The question is which pressure brings the density of ScB2 (P6/mmm) to 3.72 g/cm³ within 0.01 g/cm³. I calculate this with PBE in GPAW 26.7.0. Only the settings 0, 1.5, 3 and 6 GPa can be calculated here.

I start at 6 GPa, which gives 3.79 g/cm³. Because pressure raises the density and the current value is too high, the next setting to try is 1.5 GPa. It gives 3.71 g/cm³. With this, the search is done. The result is within the tolerance, and it took two runs.